### Finding a crystal with a given minimum direct gap among crystals of space group I4/m

The question here is which of 14 crystals of space group I4/m has a minimum direct gap of 1.241 eV, to within 0.100 eV. We calculate the minimum direct gap for one candidate at a time with HSE06@PBE in GPAW 26.7.0. The geometries used here come from an earlier relaxation with PBEsol. The table below gives the mean atomic mass of each candidate, which is already known.

| candidate | mean atomic mass (u) |
|---|---|
| Ba2CaMoO6 | 50.67 |
| Sr2CaMoO6 | 40.73 |
| Ca2ZnMoO6 | 33.75 |
| Ga2Te5 | 111.06 |
| ZrSnPb2O6 | 72.03 |
| Mg2HfSnO6 | 44.18 |
| K4NaCl5 | 35.66 |
| Sr2HfPbO6 | 65.69 |
| Sr2ZnMoO6 | 43.26 |
| Sr2TaAlO6 | 47.92 |
| HfSnPb2O6 | 80.76 |
| Sr2TaGaO6 | 52.19 |
| Sr2ZrHfO6 | 54.09 |
| Sr2MgWO6 | 47.94 |

Earlier results for crystals of space group I4/m show that those with a higher mean atomic mass mostly have a smaller minimum direct gap, which guides the choice.

1. The search begins with K4NaCl5, giving 6.491 eV.
2. Too high, then, so we look for a higher mean atomic mass and pick Ga2Te5 (111.06 u). The result is 1.248 eV.

The result meets the target of 1.241 eV, so this is the crystal we wanted.